# Search over pressure for a set mean nearest-neighbour distance in KSnI3 (cubic perovskite)

This search looks for the pressure giving KSnI3 (cubic perovskite) a mean nearest-neighbour distance of 3.2397 Å, with a tolerance of 0.0100 Å. Each run is a PET-MAD-S 1.6 calculation in UPET. Only 0, 2, 4, 6 and 8 GPa are on offer as run settings.

Starting at 8 GPa, the result is 3.0645 Å. Because pressure usually brings the atoms closer together, and the current value is too low, 4 GPa is the setting to try next. It gives 3.1661 Å. On a straight line through the last two results, the target would lie at about 1.1 GPa. The nearest setting to hand is 2 GPa. It gives 3.2397 Å. That is within the tolerance of the target, so the search stops here after three runs.